Question: which of these 11 crystals that contain phosphorus reaches a band gap of 1.52 eV, within 0.05 eV? We answer it with PBEsol in Elk 10.4.9, one candidate per run. The structures used here come from an earlier relaxation with PBE, which is another method. Below is the mean atomic mass of each candidate. These values are already known.

| candidate | structure | mean atomic mass (u) |
|---|---|---|
| AlBSbP | Pmm2 | 47.63 |
| WP | WC type | 107.41 |
| AlIn2SbP2 | I-4m2 | 73.39 |
| Al2SbP | R3m | 51.67 |
| GaInAsP | Pm | 72.61 |
| GaAlP2 | R3m | 39.66 |
| Al2In2AsP3 | Pmm2 | 56.43 |
| Sc2BeP2Te | P-6m2 | 48.08 |
| In2AsP | P3m1 | 83.88 |
| AlGaIn2AsP3 | Pmm2 | 61.77 |
| InP | NiAs type | 72.90 |

This rule holds for crystals that contain phosphorus in earlier results: if the mean atomic mass is higher, the band gap is mostly smaller. It guides the search.

First we calculate GaInAsP. Its band gap is 0.00 eV.

This is too low. So we pick a crystal with a lower mean atomic mass: GaAlP2, with 39.66 u. It gives 1.49 eV.

The search ends here, after two runs. This is the crystal we looked for.